# Setting the minimum direct gap of ZrO2 (P4_2/nmc) by variation of biaxial strain in the plane normal to [001]

Target for this series: a minimum direct gap of 3.96 eV for ZrO2 (P4_2/nmc), within 0.05 eV, by adjusting the biaxial strain in the plane normal to [001]. Calculations are done with PBE in the unnamed code. No settings other than -4.02, -1.39, -0.68, 0, +0.38, +1.13, +1.95, +3.48 and +3.89 % could be computed in this series.

Starting at 0 %, the calculation yielded 4.14 eV.

As the value is too high and the direction is not yet known, a second point was calculated at +1.95 %. The result was 3.80 eV.

The last two results, joined by a straight line, indicate roughly +1.03 %. At +1.13 %, the closest setting, the result was 3.97 eV.

The target is thus met within the tolerance, and the search concludes.